The target was a minimum direct gap of 0.976 eV, within 0.005 eV, for MgZn3O4 (P3m1), to be reached by choosing the pressure. The calculations were done with PBEsol in VASP 6.6.1. No runs were possible at settings other than 0, 3, 6, 9 and 12 GPa.

The first run, at 6 GPa, gave 1.027 eV. Since the result was too high and a single run did not show the direction, 9 GPa was tried next. The value there was 1.049 eV. The straight line through the two latest points met the target at about -1.0 GPa. At 0 GPa, the nearest available setting, the result was 0.974 eV. The target of 0.976 eV was reached at 0 GPa, with 0.974 eV, after three runs.